### Selection among crystals that contain strontium by effective hole mass

This section describes a search among 16 crystals that contain strontium for one whose effective hole mass equals 0.28 mₑ, within 0.06 mₑ. Each candidate is calculated individually with GLLB-SC in GPAW. Prior to these calculations, all structures were relaxed with r2SCAN.

Values of the band gap from earlier calculations are available for each candidate and are shown in the table below.

```
candidate   structure  band gap (eV)
SrCaTe2        P4/mmm          3.346
SrS         rock salt          5.008
BaSrCd4As4      P-3m1          0.722
Sr2AlSbO6       Fm-3m          4.886
Sr3Hf2SnO9     P4/mmm          5.527
SrCa2P2         P-3m1          3.432
SrCaHf2O6       I-42m          7.315
SrMg2AsP         P3m1          2.772
Sr2TiO4        I4/mmm          4.099
SrGa2Te4         Cccm          1.105
SrCa2Te3        P-3m1          3.261
SrS2           I4/mmm          3.096
SrSeS            Cmmm          2.102
SrCa2N2         P-3m1          3.626
Sr2SnO4        I4/mmm          5.521
SrSe2          I4/mmm          1.649
```

For crystals that contain strontium, previous results indicate that the effective hole mass is mostly larger where the band gap is larger. The next candidate is chosen on this basis.

The first candidate is SrCaHf2O6, whose effective hole mass comes out as 1.19 mₑ. This is too high, so a crystal with a smaller band gap is chosen next: Sr2AlSbO6, with a band gap of 4.886 eV. It gives 1.18 mₑ. Since the result exceeds the target, the next candidate should have a smaller band gap. SrMg2AsP, at 2.772 eV, is selected and yields 0.38 mₑ. On a linear estimate from the last two results, the target corresponds to a band gap of about 2.508 eV. The candidate nearest to this is SrSeS, at 2.102 eV, and the calculation gives 0.97 mₑ. Contrary to expectation, the result for SrSeS is further from the target. The band gap alone does not account for the behaviour, and the search continues. Being above the target, this result points to a crystal with a smaller band gap. BaSrCd4As4, whose band gap is 0.722 eV, gives 0.12 mₑ. A straight line through the last two results places the target at a band gap of about 0.982 eV. Of the remaining candidates, SrGa2Te4 comes closest, at 1.105 eV, and gives 0.31 mₑ. This crystal meets the criterion, and no further candidates need to be examined.